**The Fermi velocity of LiInO (P4/mmm) as a function of biaxial strain in the (110) plane**

I now ask what biaxial strain in the (110) plane brings the Fermi velocity of LiInO (P4/mmm) to 7.46 ×10⁵ m/s, allowing a tolerance of 0.05 ×10⁵ m/s. To find out, I carried out a series of LDA calculations in Elk. The atomic positions and cell shapes are those obtained by an earlier relaxation with PBEsol. The available data are limited to the settings 0, +1.5, +3 and +4.5 %.

A first calculation at +4.5 % yields 6.67 ×10⁵ m/s. I began at one end of the range of settings, and the result there was too low. All remaining candidates lie on the opposite side, so the second run uses +3 %. It gives 7.12 ×10⁵ m/s. From the last two runs, a linear estimate puts the target at roughly +1.9 %. At +1.5 %, the nearest available setting, the result is 7.49 ×10⁵ m/s. That is close enough to 7.46 ×10⁵ m/s, and the search is complete.